**A crystal with a target electron affinity among films that contain selenium**

The question is which of 10 films that contain selenium has an electron affinity of 4.814 eV, within 0.040 eV. I calculated the electron affinity one candidate at a time with HSE06 in VASP. For the structures I used PBEsol relaxations done in advance, with a different method from the one used here.

For each candidate, the band gap is known from earlier calculations and is shown below.

```
candidate        crystal structure    film  band gap (eV)
Pb3SeS2(11-20)               P-3m1   8.4 Å           1.83
HgSe(110)              zinc blende  13.1 Å           0.90
Cd2SeS(11-20)                 P3m1   4.2 Å           3.22
CdHgSeS(11-20)                 R3m   8.5 Å           1.91
MgCdSeS(11-20)                 R3m   6.2 Å           3.23
Sn2SeS(11-20)                 R-3m   8.3 Å           1.23
CdSe(10-10)               wurtzite   3.7 Å           2.64
SnSe(110)                rock salt   4.2 Å           1.77
Hg5TeSe4(100)                I-4m2   8.8 Å           1.16
Ge3TeSeS(11-20)               P3m1   9.9 Å           0.93
```

In earlier results for films that contain selenium, the ones with a larger band gap mostly had a smaller electron affinity, which is what I used here.

1. The first candidate is Pb3SeS2(11-20), and its electron affinity comes out as 3.169 eV.
2. That is too low. The next candidate has a smaller band gap. It is HgSe(110), at 0.90 eV, and it gives 4.817 eV.

This is the one, and the search ends here.